### Searching crystals of space group Cmmm for a target mean nearest-neighbour distance

We look for a mean nearest-neighbour distance of 1.92 Å, within 0.04 Å, among 13 crystals of space group Cmmm. Each candidate is calculated in turn with PW91 in VASP. We already have the mean atomic mass for all candidates, as listed here.

\begin{tabular}{lr}
\hline
candidate & mean atomic mass (u) \\
\hline
MoTe2O9 & 41.26 \\
SiGeO4 & 27.45 \\
TaW4Mo3 & 150.52 \\
MoS2O9 & 25.34 \\
TaNb3W4 & 149.38 \\
TaGe & 126.79 \\
NbMo & 94.43 \\
TiAl6W & 49.20 \\
NbW & 138.37 \\
ZrSiSe4 & 72.53 \\
W5Mo & 169.19 \\
W2MoO9 & 50.64 \\
TaW5 & 183.36 \\
\hline
\end{tabular}

Earlier results for crystals of space group Cmmm show that those with a higher mean atomic mass mostly have a larger mean nearest-neighbour distance. This guides the choice of the next candidate.

The first candidate is SiGeO4, with a mean nearest-neighbour distance of 1.83 Å. Since the value lies below the target, we take MoTe2O9, whose mean atomic mass is higher at 41.26 u. Its result is 1.91 Å. This crystal is the one that was looked for, so the search stops here.